Here we search for the pressure that brings the lattice parameter c of Zr3NbO8 (I4/mmm) to 10.048 Å within 0.004 Å, using r2SCAN in the unnamed code. We can only run the calculation at the following settings: 0, 1.5, 3, 4.5 and 6 GPa.

We begin with 3 GPa, which gives 10.084 Å.

The value so far is too high. Since pressure usually shortens the lattice parameters, the next run uses 6 GPa, which gives 10.048 Å.

That is close enough. The setting we were looking for is 6 GPa, with 10.048 Å, found in two runs.